The band gap of crystals of three elements and selection of a candidate with the target value

The aim was to find which of 10 crystals of three elements has a band gap of 1.8 eV to within 0.1 eV. Candidates were calculated one after another with GPAW at the RPBE level. The structures used here were obtained from a preceding relaxation with PBE.

The mean atomic mass of each candidate, which is already known, is listed in the following table.

| candidate | structure | mean atomic mass (u) |
|---|---|---|
| SiGe2Sn | Cm | 73 |
| SrTiO3 | R3m | 37 |
| ZrHf3O8 | Pmm2 | 63 |
| ZrGeO4 | Pmn2_1 | 38 |
| Fe5Co3Pt2 | R-3m | 85 |
| TaNbS5 | Pmn2_1 | 62 |
| BaSnO3 | cubic perovskite | 61 |
| ZrTa2Si6 | C222 | 69 |
| HfNiGe | P4/nmm | 103 |
| Fe4Co3Ni | P4/mmm | 57 |

The choice of the next candidate was based on earlier results for crystals of three elements, according to which a higher mean atomic mass is mostly accompanied by a smaller band gap.

The search was started with ZrTa2Si6, giving 0.0 eV.

The result lay below the target. Accordingly, a candidate with a lower mean atomic mass was selected, namely ZrGeO4 (38 u), which gave 1.8 eV.

Agreement within the tolerance was thereby obtained, and the search among the crystals was ended after two runs.